## Tuning the maximum zone-centre phonon frequency without LO shift of TiO2 (I4_1/amd) by strain along [110] under uniaxial stress

The question is at which strain along [110] under uniaxial stress the maximum zone-centre phonon frequency without LO shift of TiO2 (I4_1/amd) reaches 637.8 cm⁻¹, within 2.0 cm⁻¹. Calculations with PBEsol in CP2K 2026.2 answer it. Runs are available only at -2, -1, 0, +1 and +2 %.

Starting at 0 %, the calculation gives 622.8 cm⁻¹. This is below the target. A second run at +1 % is needed to see the trend. It gives 621.0 cm⁻¹.

The value moved away from the target. So the next run is at -2 %, in the other direction. It gives 641.7 cm⁻¹. A straight line through the last two runs reaches the target at about -1.4 %. The nearest available setting is -1 %. It gives 633.1 cm⁻¹. The search ends without a match. The target of 637.8 cm⁻¹ falls between the results for -2 % and -1 %. These are adjacent settings. Neither is within the tolerance. -2 % comes closest, at 641.7 cm⁻¹. Interpolating linearly gives about -1.5 %.